**Crystals of space group Imm2: identification of a crystal with a target Debye temperature**

To identify a crystal with a Debye temperature of 332 K (tolerance 10 K) among 10 crystals of space group Imm2, candidates were calculated sequentially with r2SCAN in the unnamed code. Values of volume per atom for each candidate, from earlier calculations, are listed below.

| candidate | volume per atom (Å³) |
|---|---|
| ZnHg2S3 | 23.634 |
| Ga2InN3 | 12.644 |
| In5AsP3N | 23.845 |
| Al5AsP3N | 18.390 |
| In2AuSb3 | 33.055 |
| Na2LiLu3Rh3Sb3 | 18.427 |
| TaNbBi2 | 22.926 |
| Ga5AsP3N | 18.631 |
| Zn3SeS2 | 20.571 |
| TaNbSb2 | 21.196 |

Earlier results for crystals of space group Imm2 show that those with a larger volume per atom mostly have a lower Debye temperature. This guides the choice of candidates.

The search starts with TaNbBi2, which gives 218 K. Since the value is below the target, Ga5AsP3N is chosen next for its smaller volume per atom of 18.631 Å³. It yields 443 K. From a straight line through the two most recent results, the target lies at a volume per atom of about 20.750 Å³. The next run is therefore Zn3SeS2 (volume per atom 20.571 Å³), giving 330 K. With 330 K, Zn3SeS2 meets the target. No further candidates are calculated.